Search among 10 crystals of space group Cm that contain arsenic for a band gap of 0.903 eV, within 0.040 eV. Each band gap is calculated separately, with HSE06@PBE in GPAW. The geometries come from an earlier relaxation with r2SCAN.

The mean atomic mass of each candidate is already known:

\begin{tabular}{lr}
\hline
candidate & mean atomic mass (u) \\
\hline
B3AsP2 & 28.2 \\
Al3SbAs2 & 58.8 \\
AlGa2In2As5 & 77.1 \\
In5AsP4 & 77.3 \\
Al3AsP2 & 36.3 \\
Al2GaBAs4 & 54.3 \\
Ga3AsP2 & 57.7 \\
Al3SbAsP & 51.4 \\
GaIn3As2P2 & 78.2 \\
Ga3As2P & 65.0 \\
\hline
\end{tabular}

Earlier results for crystals of space group Cm that contain arsenic show a trend. Those with a higher mean atomic mass mostly have a smaller band gap. This guides the choice.

The first candidate is Al3AsP2. Its band gap comes out at 2.518 eV. Since the result is too high, the next candidate has a higher mean atomic mass. This is GaIn3As2P2, with 78.2 u. Its result: 0.848 eV. Draw a straight line through the last two results. The target falls at a mean atomic mass of roughly 76.8 u. Next: AlGa2In2As5, with 77.1 u. It gives 0.892 eV. This is the crystal that was sought.